**Formation energy across crystals that contain cadmium: finding a crystal with a set value**

The task is to find, among 12 crystals that contain cadmium, a crystal whose formation energy is -0.4270 eV/atom within 0.0800 eV/atom. Each candidate is computed in turn with SevenNet-0 in SevenNet. Earlier calculations give the following values of volume per atom for the candidates.

```
candidate	volume per atom (Å³)
AlGa3Cd4As4S4 (R3m)	24.7
ZnCd3HgTe4Se (C222)	33.7
In4CdAs4S (R3m)	29.0
Ca3CdCu2O6 (P2/m)	12.9
Zn3Cd3SeS5 (Pmm2)	19.3
CaMg2CdO4 (Cm)	14.9
Zn3CdO4 (P3m1)	13.5
Mg3ZnCdO5 (Cm)	13.1
CdAg (CsCl type)	19.7
Mg4CdO5 (Immm)	10.5
MgZnCd2O4 (Pm)	14.4
MgCdO2 (P-4m2)	14.5
```

Earlier results for crystals that contain cadmium show that those with a larger volume per atom mostly have a higher formation energy. This guides the choice of the next candidate.

The first candidate is CaMg2CdO4, whose formation energy comes out as -2.2389 eV/atom. Too low, then. Next is In4CdAs4S, whose volume per atom of 29.0 Å³ is larger, and it yields -0.3039 eV/atom. Too high, then. Next is CdAg, whose volume per atom of 19.7 Å³ is smaller, and it yields -0.0492 eV/atom. The value for CdAg went the wrong way, which shows that volume per atom alone does not decide the outcome. We go on. To bring the result down, the search picks a crystal with a smaller volume per atom: Zn3Cd3SeS5 (19.3 Å³). It gives -0.4769 eV/atom. This is the crystal we were looking for, so the search ends.